The following runs, performed with r2SCAN in VASP 6.6.1, seek the strain along [0001] under uniaxial stress that brings the volume per atom of W5Mo2N7 (P-6m2) to 10.33 Å³, with a tolerance of 0.01 Å³. Calculations are available only at the following settings: -2, -1, 0, +1 and +2 %.

The initial setting is 0 %, and the corresponding result is 10.24 Å³.

So far the result is too low. It is known that stretching a crystal usually gives it more volume. The search therefore moves to +2 %, which yields 10.33 Å³. The deviation from the target is within the tolerance, and the search stops here.